Here it is shown how one of 9 crystals of space group P6_3/mmc can be found with a c-axis product of resistivity and mean free path within 2.00 ×10⁻¹⁶ Ω m² of 11.68 ×10⁻¹⁶ Ω m². Each calculation is made with PBEsol in VASP and covers a single candidate. For each candidate, the volume per atom has been calculated before. The values are as follows.

| candidate | volume per atom (Å³) |
|---|---|
| ReB2 | 9.0 |
| SrPdAs | 23.2 |
| Ti2Ga | 15.5 |
| SrZnSi | 23.2 |
| Ti2Al | 16.1 |
| Ti2In | 17.9 |
| SrIrAs | 22.8 |
| Ga2Re | 15.8 |
| YZnSn | 21.7 |

In earlier results for crystals of space group P6_3/mmc, crystals with a larger volume per atom mostly showed a larger c-axis product of resistivity and mean free path. Candidates are therefore picked with this trend in mind.

The search is started with Ti2In. Its c-axis product of resistivity and mean free path comes out as 5.92 ×10⁻¹⁶ Ω m². This result is too low, so a crystal with a larger volume per atom is chosen next: YZnSn, whose volume per atom is 21.7 Å³. It gives 12.73 ×10⁻¹⁶ Ω m². The crystal that was sought has thus been found.